The question was which of 10 point defects in crystals that contain gallium had a maximum gap near the Fermi level of 1.461 eV, within 0.060 eV. I calculated the maximum gap near the Fermi level for one candidate at a time with PBEsol in Quantum ESPRESSO. For each candidate, the distance to the site's neighbours from earlier calculations is shown in the table.

```
candidate   crystal structure                                             defect  mean distance to neighbours (Å)
Sr2GaSbO6              P4/mbm                         Pb-doped, cell of 40 atoms                             2.14
GaAlN2                   P3m1                                            6.25% O                             1.97
YGaN2                   P-4m2                         Pb-doped, cell of 32 atoms                             2.23
GaAl3N4                    Cm  16.7% Pb, +2.4% biaxial strain in the (001) plane                             2.22
GaAlP2                     Pm                                             25% Zn                             2.35
Ga2O3                    R-3c                         Sn-doped, cell of 40 atoms                             2.10
GaN                  wurtzite                         Zn-doped, cell of 36 atoms                             2.00
GaP               zinc blende                                           12.5% Ge                             2.40
Sc2GaIn2N5                R3m                                            6.67% C                             2.27
CrGaO3                    R3c                                           12.5% Ge                             1.95
```

Among point defects in crystals that contain gallium, earlier results showed distance to the site's neighbours and maximum gap near the Fermi level mostly moving in opposite directions: a larger distance to the site's neighbours usually meant a smaller maximum gap near the Fermi level. This guided the choice.

The first candidate was GaP with 12.5% Ge, and its maximum gap near the Fermi level came out as 0.917 eV. Since the value was too low, I went for Sc2GaIn2N5 with 6.67% C, with a smaller distance to the site's neighbours of 2.27 Å. It came out at 0.698 eV. The step to Sc2GaIn2N5 with 6.67% C led away from the target, against expectation, so the distance to the site's neighbours did not tell the whole story. The search continued. Since the value was too low, I went for Sn-doped Ga2O3, with a smaller distance to the site's neighbours of 2.10 Å. It came out at 2.264 eV. A linear estimate from the previous two results put the target at a distance to the site's neighbours near 2.19 Å. Next was GaAl3N4 with 16.7% Pb, whose distance to the site's neighbours of 2.22 Å was the closest left, and it came out at 1.431 eV. The result was within the tolerance, so the search among the crystals ended here after four runs.